The minimum direct gap of crystals that contain gallium: looking for a match

Using PBE0 in VASP 6.6.1, we calculate the minimum direct gap of 16 crystals that contain gallium, one at a time, until we find one at 5.3 eV within 0.2 eV. Before these calculations, all structures were relaxed with PBEsol. The mean atomic mass of the candidates is already available and is listed here.

| candidate | mean atomic mass (u) |
|---|---|
| GaIn2AsP2 (P3m1) | 72.7 |
| Al2Ga3P4N (R3m) | 40.1 |
| GaIn2Sb3 (I-4m2) | 110.8 |
| ScAlGaN3 (P3m1) | 30.6 |
| AlGa2InO6 (R3) | 37.7 |
| ScAl2GaN4 (P3m1) | 28.1 |
| AlGaB2N4 (Cm) | 21.8 |
| GaAlP2 (P-4m2) | 39.7 |
| GaInSbAs (Pmm2) | 95.3 |
| AlGa4In2P7 (Imm2) | 53.7 |
| GaAlAs2 (P-4m2) | 61.6 |
| GaIn2As3 (I-4m2) | 87.4 |
| GaInB2N4 (Cm) | 32.8 |
| Al3Ga2In2P7 (I-4m2) | 47.6 |
| GaIn3P4 (P-43m) | 67.3 |
| Ga3Sb2P (Imm2) | 80.6 |

We can use what earlier results tell us about crystals that contain gallium. In these, the ones with a higher mean atomic mass mostly have a smaller minimum direct gap, and this steers the search.

1. We begin with AlGaB2N4, which gives 6.1 eV.
2. The result is above the target. We therefore move to a higher mean atomic mass and try GaInB2N4 (32.8 u), which gives 3.9 eV.
3. Drawing a straight line through the last two results, we expect the target near a mean atomic mass of 25.8 u. The closest remaining candidate is ScAl2GaN4, at 28.1 u, which gives 5.1 eV.

The search ends with ScAl2GaN4, whose result of 5.1 eV meets the target of 5.3 eV after three runs.